Using HSE06 in the unnamed code, I searched for the strain along [100] under uniaxial stress that gives HfTi3O8 (Immm) a volume per atom of 10.83 Å³, within 0.01 Å³. Only the settings -0.8, 0, +0.8 and +1.6 % can be calculated here.

The run at 0 % comes first and gives 10.86 Å³. So far the result is too high, and stretching a crystal usually gives it more volume. I therefore tried -0.8 % next and got 10.83 Å³. This falls within the tolerance, so I ended the search.